Finding the share of Bi replaced by Sb that gives Ba2ZnBi2 (Ibam) a chosen lattice parameter a

We want the share of Bi replaced by Sb at which Ba2ZnBi2 (Ibam) has a lattice parameter a of 7.28 Å, within 0.01 Å. To find it, runs are made with PBE in VASP 6.6.1. Calculations can be run only at the following settings: 0, 25, 50, 75 and 100 %.

We begin at 50 %, which gives 7.34 Å. That is too high, and one run does not show which way to go, so a second run is made at 25 %. It gives 7.37 Å. A straight line through the last two runs reaches the target at about 100 %. The nearest available setting is 100 %, which gives 7.28 Å. This is within the tolerance of the target, and the search is complete.